# A worked example: thickness of a film with (11-20) faces and the electron affinity of Al2AsP (R3m)

Here we search for one setting. What thickness of a film with (11-20) faces brings the electron affinity of Al2AsP (R3m) to 4.546 eV? We accept any result within 0.030 eV. The runs use VASP 6.6.1 with revTPSS. All structures had already been relaxed with PBEsol. The calculations here used those structures. The available settings are 5.9, 9.9, 13.8 and 17.7 Å. No values in between can be computed here.

We start at 13.8 Å. The result is 4.650 eV. Too high. We need a second point to see which way the value moves. At 17.7 Å it is 4.543 eV. This is within the tolerance, and the search ends. In total we made two runs.